Adjustment of share of Ni replaced by Cu to set the lattice parameter a of Ni (fcc)

The share of Ni replaced by Cu at which Ni (fcc) has a lattice parameter a of 3.5049 Å (tolerance 0.0050 Å) is determined from a series of PBEsol calculations with the unnamed code. Calculations are available only at 0, 25, 50, 75 and 100 %.

The search begins at 0 % with a result of 3.4635 Å. Run 1 was placed at a boundary setting and returned a value below the target. All remaining candidates lie on one side of it. The next run, at 25 %, returned 3.4852 Å. By a linear estimate from the two latest runs, the target lies at about 48 %. The run is made at 50 %, the nearest possible setting, and gives 3.5067 Å. The deviation from the target 3.5049 Å is within the tolerance, so the search stops here.